Which of 13 crystals that contain oxygen has a Young's modulus of 110.3 GPa, to within 6.0 GPa? The Young's modulus is calculated with SevenNet-l3i5 in SevenNet, one candidate at a time.

From earlier calculations, the volume per atom of each candidate is already known, as listed below.

<table>
<tr><th>candidate</th><th>volume per atom (Å³)</th></tr>
<tr><td>ZnGa2O4 (spinel)</td><td>10.8</td></tr>
<tr><td>SrHfAl2O6 (P4/mmm)</td><td>10.2</td></tr>
<tr><td>LaScO3 (R32)</td><td>14.6</td></tr>
<tr><td>BiSbO4 (Cmmm)</td><td>14.6</td></tr>
<tr><td>RbLaHf2O6 (P4/mmm)</td><td>14.2</td></tr>
<tr><td>In2O3 (R-3c)</td><td>13.3</td></tr>
<tr><td>Zn2AlInO5 (P6_3/mmc)</td><td>11.8</td></tr>
<tr><td>BaCNClO (P2_1/m)</td><td>20.3</td></tr>
<tr><td>HfGeO4 (I4_1/amd)</td><td>11.8</td></tr>
<tr><td>KNb2BiO6 (P4/mmm)</td><td>13.6</td></tr>
<tr><td>BaTiSnPbO6 (Aem2)</td><td>15.5</td></tr>
<tr><td>YPO4 (I4_1/amd)</td><td>12.3</td></tr>
<tr><td>TiNbV2O8 (Pmmm)</td><td>11.1</td></tr>
</table>

Among crystals that contain oxygen, a larger volume per atom has mostly gone with a lower Young's modulus in earlier results, and this guides which candidate to try.

For the first candidate, ZnGa2O4, we obtain a Young's modulus of 187.0 GPa. Too high, so a larger volume per atom is wanted. We take KNb2BiO6 (13.6 Å³), which yields 103.3 GPa. Drawing a straight line through the two most recent results, we expect the target near a volume per atom of 13.4 Å³. The closest remaining candidate is In2O3, at 13.3 Å³, which yields 153.6 GPa. After three runs, the position is as follows. The search rule and the values already obtained place the wanted volume per atom between 13.3 Å³ and 13.6 Å³, yet no remaining candidate lies within those limits. The nearest we came was KNb2BiO6, with 103.3 GPa.